## Screening crystals of space group P2 for a specified mean nearest-neighbour distance

The search covers 13 crystals of space group P2, of which one with a mean nearest-neighbour distance of 1.95 Å, to within 0.04 Å, is required. Each candidate is calculated individually with PBE in GPAW. The mean atomic mass of each candidate, already known, is listed in the following table.

```
candidate	mean atomic mass (u)
GePbCO6	43
ZrSiGeS6	43
NbVWSi6	55
ZrSiO4	31
WSiGeO6	42
Zr2TiMoSi8	46
SiGe3O8	31
TiSiGe	50
TaVMoSi6	55
Zr3WSi5Ge3	68
ZrHfTi2O8	41
ZrWGe4	94
ZrHfGe2O8	45
```

Among crystals of space group P2, a higher mean atomic mass has in earlier results mostly gone together with a larger mean nearest-neighbour distance. The search draws on this tendency.

ZrSiGeS6 is calculated first and gives 2.20 Å.

To lower the result, the search moves to a lower mean atomic mass, selecting ZrSiO4 (31 u). The value obtained is 1.73 Å.

On a linear estimate, the target should be met at a mean atomic mass near 37 u. ZrHfTi2O8, with a mean atomic mass of 41 u, is the nearest of the remaining crystals and gives 1.96 Å.

This identifies the crystal sought, and the search concludes after three runs.